Among 15 films with (110) faces, the task is to find one with an electron affinity of 1.7 eV, within 0.1 eV. Candidates were run with LDA in GPAW 26.7.0, one by one. For reference, here is the band gap of every candidate, taken from previous calculations.

```
candidate,crystal structure,film,band gap (eV)
CdTe(110),zinc blende,9.1 Å,1.367
Si2N2O(110),Cmc2_1,4.7 Å,3.396
CsRb2Cl3(110),–,"8 Å, Rb at the surface",4.145
SiC(110),zinc blende,"6.2 Å, H-capped",2.371
InSb(110),zinc blende,11.4 Å,0.520
CdO(110),zinc blende,7.1 Å,0.543
B5P3N2(110),–,"8 Å, N at the surface",0.395
AlP(110),zinc blende,7.7 Å,1.295
SrO(110),rock salt,9.0 Å,1.687
Ga2SbAs(110),–,"8 Å, Sb at the surface",0.508
PbTe(110),rock salt,9.0 Å,0.706
SiGe(110),zinc blende,"3.9 Å, H-capped",2.077
Si6AsN5O3(110),–,"14 Å, As at the surface",0.867
InAs(110),zinc blende,10.7 Å,0.586
SrF2(110),fluorite,6.0 Å,5.464
```

Among films with (110) faces, a larger band gap has mostly gone with a smaller electron affinity in earlier results, and the search uses this.

1. The first candidate is SrF2(110), whose electron affinity comes out at 1.1 eV.
2. The result lies below the target. We therefore moved to a smaller band gap and tried CsRb2Cl3(110) (4.145 eV), which gives 1.7 eV.

This crystal meets the target of 1.7 eV and is the one we wanted. The search took two runs.